Which of 13 arsenic-doped crystals that contain phosphorus has a gap between filled and empty levels of 1.68 eV, within 0.30 eV? We calculate the gap between filled and empty levels one candidate at a time with r2SCAN in VASP 6.6.1.

Earlier calculations provide the following distances to the site's neighbours for the candidates.

```
candidate  crystal structure                      defect  mean distance to neighbours (Å)
BPO4                     I-4  As-doped, cell of 30 atoms                           1.6878
InP              zinc blende  As-doped, cell of 32 atoms                           2.5493
GaAlP2                   R3m  As-doped, cell of 28 atoms                           2.4171
Au2P3                   C2/m  As-doped, cell of 30 atoms                           2.3546
Zn2PBr                  P3m1  As-doped, cell of 36 atoms                           2.3718
Na4HgP2                 R-3m  As-doped, cell of 28 atoms                           2.4817
Cs3P2Cl9               P-3m1  As-doped, cell of 28 atoms                           2.3861
YPO4                I4_1/amd  As-doped, cell of 36 atoms                           1.6828
TaNbP2                    Cm  As-doped, cell of 24 atoms                           2.5835
ScPO4               I4_1/amd  As-doped, cell of 36 atoms                           1.6789
LiPF6                    R-3  As-doped, cell of 32 atoms                           1.7395
ZnSnP2                 I-42d  As-doped, cell of 32 atoms                           2.5311
BP               zinc blende  As-doped, cell of 32 atoms                           2.0437
```

Among arsenic-doped crystals that contain phosphorus, a larger distance to the site's neighbours has mostly gone with a smaller gap between filled and empty levels in earlier results. We use this to pick candidates. Our first calculation, for As-doped GaAlP2, yields 0.94 eV. Since the value falls short, we try As-doped Au2P3, whose distance to the site's neighbours is smaller at 2.3546 Å. It gives 0.00 eV. The result for As-doped Au2P3 moved away from the target, against the rule of thumb, so the distance to the site's neighbours is not all that counts. We continue the search. Since the value falls short, we try As-doped BP, whose distance to the site's neighbours is smaller at 2.0437 Å. It gives 1.53 eV. This crystal is the one we were looking for, and the search ends here after three runs.